For PtW3 (Pm-3n), the share of W replaced by Ta is sought at which the shear modulus equals 51.8 GPa, with a tolerance of 3.0 GPa. The values are obtained from calculations with EAM in LAMMPS. Only the settings 16.7, 66.7, 83.3 and 100 % are accessible to calculation.

The starting point is 16.7 %, which gives 116.8 GPa. At the limit of the range the value obtained was higher than required. The search therefore moves inward to 83.3 %, for which the calculation gives 64.0 GPa. According to a linear estimate from the last two runs, the target lies at about 99 %. The calculation is carried out at 100 %, the nearest available setting, and produces 51.1 GPa. This agrees with the target within the tolerance, so no further calculation is required.

The table that follows lists each run in the order in which it was made.

```
share replaced (%),shear modulus (GPa)
16.7,116.8
83.3,64.0
100,51.1
```